This search looks for the pressure at which RbIn6Ag4 (P-6m2) has a lattice parameter a of 8.0770 Å, within 0.0200 Å. Each run uses PET-OMat-S in UPET 0.3.1. Runs are available only at 0, 2, 4 and 8 GPa.

The first setting is 0 GPa. It gives 8.2683 Å. So far the result is too high. Because pressure usually shortens the lattice parameters, the search moved to 2 GPa. That run gave 8.1552 Å. A linear estimate from the last two runs puts the target near 3.4 GPa. The closest setting is 4 GPa, which gives 8.0669 Å. No further runs are needed. The tolerance is met.